The question is which biaxial strain in the (100) plane brings the mean nearest-neighbour distance of GeO2 (rutile) to 1.9159 Å, within 0.0020 Å. Calculations with PBEsol in Quantum ESPRESSO 7.5 answer it. Runs are possible only at 0, +1.5, +3 and +4.5 %.

The search starts at +4.5 %. The result is 1.9257 Å. So far the result is too high. Since stretching a crystal usually moves its atoms apart, the next setting is +3 %. It gave 1.9173 Å. The result lies within the tolerance. No further runs are needed.